**Which of the crystals that contain yttrium has the wanted Young's modulus?**

Using MACE-MPA-0 in MACE, we search 10 crystals that contain yttrium for one with a Young's modulus of 148.2 GPa, allowing a deviation of 9.0 GPa. Candidates are calculated one at a time.

The table below collects the volume per atom of the candidates, taken from earlier calculations.

| candidate | volume per atom (Å³) |
|---|---|
| LaYTi2O6 (P-3m1) | 13.554 |
| Y6FeCu3 (P-6) | 23.762 |
| Y2ZrO5 (Cmcm) | 16.105 |
| YPtBi (half-Heusler) | 25.487 |
| YInN2 (P4/mmm) | 14.002 |
| YSc2BiO6 (P-6m2) | 14.367 |
| YSc2InN4 (I4/mmm) | 12.710 |
| YScN2 (I4_1/amd) | 13.222 |
| YAlIn2N4 (I-4) | 15.087 |
| LaYBe3As4 (P-6m2) | 23.383 |

For crystals that contain yttrium, a larger volume per atom has mostly gone together with a lower Young's modulus in earlier results, and this helps us decide which candidate to try.

The first candidate is Y2ZrO5, with a Young's modulus of 121.7 GPa.

The value lies below the target. We therefore choose a crystal with a smaller volume per atom, namely YSc2BiO6 (14.367 Å³), which gives 147.3 GPa.

Since this is close enough to 148.2 GPa, we have found the crystal and stop here after two runs.